Our question is this: which biaxial strain in the plane normal to [001] brings the pressure of ZrO2 (P4_2/nmc) to 5 GPa, to within 1 GPa? To find out, we run calculations with PBE in the unnamed code. One practical point before we go on: calculations can be done only at -4.02, -1.39, +0.38, +1.13, +1.95 and +3.48 %.

For a start, we try +1.13 %, which gives -4 GPa.

The value so far is too low. Since stretching a crystal lowers the pressure in it, the next run uses -1.39 %, and it gives 5 GPa. This falls within the tolerance, so the search is finished.